## On finding a specified Young's modulus among crystals of space group P-4m2

This section searches 8 crystals of space group P-4m2 for a Young's modulus of 92.01 GPa within 3.00 GPa, calculating one candidate at a time with SevenNet-0 in SevenNet.

The following table lists the candidates together with their volume per atom, taken from earlier calculations.

```
candidate,volume per atom (Å³)
Al2AsP,22.110
AlInAs2,26.453
B2AsP,12.835
AlInB4As2P4,15.621
Nb6CoRh,16.948
Ga2AsP,22.142
In2AsP,27.742
Be2Fe2CoNiSi2,9.782
```

Earlier results for crystals of space group P-4m2 show that those with a larger volume per atom mostly have a lower Young's modulus. This guides the choice of the next candidate. The search begins with Nb6CoRh. Its Young's modulus is 134.02 GPa. Since the value is too high, the search moves to a larger volume per atom and takes AlInAs2 (26.453 Å³), which yields 60.69 GPa. A straight line through the two latest results reaches the target at a volume per atom near 22.393 Å³. With 22.142 Å³, Ga2AsP is the nearest remaining candidate and gives 77.83 GPa. Too low a result calls for a smaller volume per atom. The candidate Al2AsP, at 22.110 Å³, gives 94.19 GPa. With this result the search among the crystals is complete, after four runs.